We run the unnamed code with PBEsol at several values of the volume per atom until the pressure of NbAs (rock salt) lies within 0.6 GPa of -0.1 GPa. We restrict the calculations to the settings 16.974, 17.328, 17.711, 18.035 and 18.389 Å³, since the setup admits no others.

Starting at 18.389 Å³, we find -5.7 GPa. The current value is too low. Since a smaller volume means a higher pressure, the search moves to 17.711 Å³, which gives -0.3 GPa. With this result inside the tolerance around the target of -0.1 GPa, the search concludes after two runs.